At which strain along [0001] under uniaxial stress does the Fermi velocity of CuPt (R-3m) equal 7.3 ×10⁵ m/s, within 0.1 ×10⁵ m/s? PBE calculations in SIESTA 5.4.2 are used to answer this. Runs are available at -1, 0, +1 and +2 % and at no intermediate or further settings.

The first calculation is done at 0 % and gives 7.5 ×10⁵ m/s.

Because the value is too high and one point does not give the direction, the next run is at −1 %. The result is 7.3 ×10⁵ m/s.

The result is within the tolerance, which ends the search. In total, two runs were needed.